We look for the biaxial strain in the (001) plane that brings the strain normal to the plane of SnTe (rock salt) to 0.058 % (tolerance 0.006 %), calculating with PBEsol in VASP. Settings available for runs: -2, -1, +1 and +2 %. Intermediate values are not covered.

Starting at +2 %, the result is -0.067 %.

The current result is too low, and a crystal that is stretched in a plane usually gets thinner across it. The search therefore moves to -1 % and obtains 0.031 %.

A straight line through the last two runs reaches the target at about -1.8 %. The nearest available setting is -2 %, which gives 0.061 %.

With this result inside the tolerance, the search is complete.